Screening crystals of three elements for a target effective electron mass

We search 10 crystals of three elements for an effective electron mass of 0.486 mₑ, within 0.010 mₑ. One candidate is calculated at a time, with PBE+D4 in CP2K.

The table lists the band gap of each candidate from earlier calculations.

| candidate | structure | band gap (eV) |
|---|---|---|
| Mg5ZnO6 | Cmmm | 2.504 |
| GaBP2 | R3m | 0.384 |
| Al3SbAs2 | Cm | 0.775 |
| CsRbH2 | P4/mmm | 2.112 |
| MgZnSe2 | R3m | 1.537 |
| In2SeS | P-6m2 | 0.370 |
| BaMgSe2 | R-3m | 1.704 |
| In2SeS | P-3m1 | 0.494 |
| MgHgS2 | P-4m2 | 1.077 |
| K3AgCl4 | Pm-3m | 1.945 |

For crystals of three elements, earlier results link the two properties. Those with a larger band gap mostly have a larger effective electron mass. The next candidate is chosen on this basis.

First we calculate MgZnSe2. The effective electron mass is 0.123 mₑ.

Below the target, so we move to a larger band gap. CsRbH2 has 2.112 eV and gives 0.479 mₑ.

This is the one that was looked for. The search stops after two runs.